Which of 12 crystals of space group P4mm that contain oxygen has a Young's modulus of 169.0 GPa, within 5.0 GPa? We calculated the Young's modulus with MACE-MPA-0 in MACE 0.3.16, one candidate at a time. Earlier calculations give the formation energy of every candidate. These values are listed below.

| candidate | formation energy (eV/atom) |
|---|---|
| BaSrCuTeO2 | -1.8032 |
| LaLuCu2Te2O2 | -1.9012 |
| ZrTi2Pb3O9 | -2.5011 |
| TiNbPb2O6 | -2.2689 |
| Rb3K3Ag2O2 | -0.6042 |
| Mg2ZnCuO4 | -1.9027 |
| PbTiO3 | -2.4816 |
| ZrNbPb2O6 | -2.3384 |
| HfNbPb2O6 | -2.3925 |
| BaCaHf2O6 | -3.4816 |
| BaCaTi2O6 | -3.2264 |
| Na2TaNbO6 | -2.6820 |

We guided the choice by a trend seen in earlier results for crystals of space group P4mm that contain oxygen. Those with a higher formation energy mostly show a lower Young's modulus.

We began with Rb3K3Ag2O2, which gives 24.6 GPa.

To raise the result, we chose Na2TaNbO6, whose formation energy is lower (-2.6820 eV/atom). This gives 165.8 GPa.

This crystal meets the target of 169.0 GPa, and the search ends.